Target: a lattice parameter b of 6.3737 Å for WMoTe4 (single layer), within 0.0200 Å, reached by adjusting the share of Te replaced by Se. Each run is an optB88-vdW calculation in CP2K. Only the settings 0, 25, 50, 75 and 100 % can be used for runs.

At 75 %, the first result is 6.1348 Å. The value is too low, and the direction to go is not yet clear. A second run at 100 % gives 5.9693 Å. A straight line through the two latest results meets the target at about 39 %. The setting 50 % is taken as nearest and gives 6.2891 Å. The last change moved toward the target without reaching it. At 0 %, further along, 6.3614 Å is obtained. With this, the target of 6.3737 Å is matched within the tolerance. The search ends here.